We want the volume per atom of In2TeS (Fmmm) at 30.190 Å³, within 0.060 Å³. Calculations with r2SCAN in VASP tell us which biaxial strain in the (010) plane achieves this. The answer has to come from a fixed set of settings, because runs are possible only at 0, +1, +2 and +3 %.

At +1 %, our first run yields 30.576 Å³.

The last value is too high, and stretching a crystal usually gives it more volume. So we step to 0 %, where the calculation returns 30.173 Å³.

This is within the tolerance, so the search stops here.

Interpolating between the runs, we would reach exactly 30.190 Å³ at about +0.04 %.